For Bi3AsSe6 (single layer), the strain along a shortest lattice vector under uniaxial stress is varied until the band gap equals 0.573 eV within 0.008 eV. All runs use PBE in GPAW 26.7.0. Runs can be performed at the following settings only: 0, +1.2, +2.4 and +4.8 %.

The search begins at 0 %, which gives 0.639 eV.

An extreme setting was used first and produced a result above the target. Only one side of the range is left to search. +1.2 % gave 0.608 eV.

A straight line through the two latest results meets the target at about +2.6 %. The setting +2.4 % is taken as nearest and gives 0.572 eV.

The target of 0.573 eV is met within the tolerance. The search is complete after three runs.